The task is to find a crystal with a minimum direct gap of 4.5 eV among 11 crystals that contain silicon. A result within 0.2 eV counts. We run r2SCAN in GPAW 26.7.0, one candidate at a time. Each candidate's formation energy is known from earlier calculations. The table lists them.

| candidate | formation energy (eV/atom) |
|---|---|
| Cs2SiF6 (Fm-3m) | -3.3900 |
| Si7Ge (P-43m) | 0.0068 |
| InCuSi2O6 (R3) | -2.1027 |
| ZrSi2C3 (P3m1) | -0.1315 |
| SiGe3O8 (C2) | -2.0102 |
| TiSiO4 (P2) | -3.0411 |
| Si2Ge (Imm2) | 0.0155 |
| SiSn (Cm) | 0.1258 |
| Si3Ge5 (Pm) | 0.0148 |
| Si5Ge3 (Pm) | 0.0134 |
| Si5Sn (P3m1) | 0.1067 |

Here a rule from crystals that contain silicon helps. As the formation energy goes up, the minimum direct gap mostly goes down in these crystals. We choose accordingly.

First up: Si5Sn. We get a minimum direct gap of 0.7 eV.

To bring the value up, the next candidate has a lower formation energy: SiGe3O8 (-2.0102 eV/atom). The result is 4.5 eV.

This crystal meets the target, 4.5 eV, and we stop after two runs.